The question here is which of 10 crystals of space group Cmmm that contain nitrogen has a density of 5.823 g/cm³, within 0.100 g/cm³. I calculated the density for one candidate at a time with r2SCAN in VASP. Below, each candidate is listed with its mean atomic mass, which is already known.

```
candidate  mean atomic mass (u)
Zr3HfC2N2                    63
Sc5InN6                      35
ZrNb7N8                      53
Hf3CN2                       96
Ga3AlN4                      37
Sc3GaN4                      33
ScAlGa2N4                    33
Sc7InN8                      34
Ti4CN                        36
YScGa2N4                     41
```

In earlier results for crystals of space group Cmmm that contain nitrogen, those with a higher mean atomic mass mostly had a higher density. I relied on this when choosing the next candidate.

I began with Sc5InN6, which gave 5.017 g/cm³. As the result was below the target, the next candidate needed a higher mean atomic mass. YScGa2N4, with 41 u, gave 5.920 g/cm³. With this result inside the tolerance, this crystal is the one sought, found after two runs.